Finding the share of S replaced by Se that gives TaMo2SnS8 (P-6m2) a chosen density

For TaMo2SnS8 (P-6m2), the task is to find the share of S replaced by Se at which the density equals 5.53 g/cm³ to within 0.09 g/cm³. The runs below are PBE+D3(BJ) calculations done in GPAW 26.7.0. Keep in mind that the settings are fixed in advance. Only 0, 37.5, 50, 75 and 100 % can be used.

We start at 100 %. This gives 7.30 g/cm³.

The first run used a setting at one end of the range, and its value came out too high. Only settings on one side remain, so the next run uses 75 %. It gives 6.93 g/cm³.

The last step went the right way but not far enough. The next run goes further, to 37.5 %, and gives 6.25 g/cm³.

That step was in the right direction, but short of the target. A run further on, at 0 %, gives 5.53 g/cm³.

This meets the tolerance, and the search finishes.